Target Debye temperature among crystals that contain aluminium

One candidate at a time, PBE calculations in GPAW 26.7.0 give the Debye temperature of 14 crystals that contain aluminium, until one reaches 345.1 K within 7.0 K.

Each candidate's volume per atom, as obtained in earlier calculations, is given in the table.

| candidate | structure | volume per atom (Å³) |
|---|---|---|
| GaAlAs2 | R3m | 23.79 |
| AlInP2 | P-4m2 | 23.40 |
| Al2GaSb2As | I-4m2 | 27.73 |
| Al2AsP | P-4m2 | 22.21 |
| Al2In2As3P | Pmm2 | 25.51 |
| Al2AsP | P3m1 | 22.21 |
| AlGa2Sb3 | P3m1 | 29.96 |
| GaAlSb2 | P3m1 | 29.98 |
| AlNiCu2 | P2/m | 12.22 |
| LaAl2 | cubic Laves | 22.56 |
| NbAlRu2 | Heusler | 14.77 |
| Al2SbP | P-4m2 | 25.14 |
| Al3As2P | Imm2 | 22.65 |
| Al2GaInSb2As2 | Pm | 28.26 |

In crystals that contain aluminium, earlier results link a larger volume per atom mostly to a lower Debye temperature. This trend guides which candidate comes next.

1. The search begins with LaAl2, at 366.5 K.
2. The result is too high. Next is GaAlAs2, whose volume per atom is larger (23.79 Å³), giving 349.2 K.

This is within tolerance of the target, 345.1 K, so this crystal is the one sought. The search took two runs.